Here there are 12 crystals of space group P4mm, and the goal is the one whose formation energy comes to -0.5701 eV/atom, within 0.1000 eV/atom. Each candidate is calculated separately with MACE-MPA-0, using MACE 0.3.16.

From earlier calculations we already know the mean nearest-neighbour distance of each candidate, which is listed here:

| candidate | mean nearest-neighbour distance (Å) |
|---|---|
| ZrHf3C2N2 | 2.26 |
| Mn3ZnAl5Cu3 | 2.60 |
| YTaCu2Si4 | 2.53 |
| CaTi2PbO6 | 1.98 |
| AlNi2Sb | 2.46 |
| SrTiO3 | 2.08 |
| Al2CoPt3 | 2.55 |
| Ta4CBr | 2.47 |
| TaAlCoRh | 2.55 |
| CoPt2RuSi8 | 2.41 |
| Mn2AlGaIn2 | 2.67 |
| Al2CoCu | 2.46 |

We lean on earlier results for crystals of space group P4mm here, which show that those with a larger mean nearest-neighbour distance mostly also have a higher formation energy.

1. The first candidate is Mn3ZnAl5Cu3, with a formation energy of -0.2215 eV/atom.
2. We're above the target, so we pick Al2CoPt3, whose mean nearest-neighbour distance of 2.55 Å is smaller. That gives -0.6581 eV/atom.

That settles it: this crystal is the one we were looking for.